For In4Te2SeS (single layer), the share of In replaced by Ga is varied until the mean nearest-neighbour distance lies within 0.01 Å of 2.68 Å. The mean nearest-neighbour distance at each setting is calculated with PBE in GPAW 26.7.0. Runs are available only at 0, 25, 50, 75 and 100 %.

The search starts at 50 %, where the value is 2.55 Å. The value falls short of the target. With a single point the direction is unknown, so the next run is at 100 %, giving 2.50 Å. The direction was wrong. A run at 25 %, on the opposite side, gives 2.61 Å. The last step went the right way but not far enough, so the next run is at 0 %. It gives 2.68 Å. The value falls inside the tolerance, and the search ends here.